# Searching crystals of two elements for a target Debye temperature

The aim was to find, among 15 crystals of two elements, a crystal with a Debye temperature of 323.6 K within 40.0 K. Calculations used rev-vdW-DF2 in Quantum ESPRESSO, one candidate after another. The table below lists the mean nearest-neighbour distance of each candidate from earlier calculations.

```
candidate,mean nearest-neighbour distance (Å)
WS2 (Pa-3),2.42
InCl (Cmcm),2.88
PbSe (NiAs type),3.10
PbS (rock salt),2.97
SiC (zinc blende),1.90
PbTe (rock salt),3.26
BP (wurtzite),1.96
TlCl (Cmcm),3.01
AlN (NiAs type),2.05
PbS (NiAs type),2.99
TlI (CsCl type),3.64
SiSe2 (I-42d),2.31
PbSe (rock salt),3.08
BN (zinc blende),1.57
CdO (rock salt),2.37
```

The choice of candidates followed a trend from earlier results for crystals of two elements. In these, the Debye temperature mostly falls as the mean nearest-neighbour distance rises. The first calculation, for BP, gives 1062.3 K. The result exceeds the target. InCl, with its larger mean nearest-neighbour distance of 2.88 Å, gives 141.1 K. The result falls short of the target. WS2, with its smaller mean nearest-neighbour distance of 2.42 Å, gives 353.8 K. The result lies within the tolerance. This crystal is the one sought for a target of 323.6 K, found after three runs.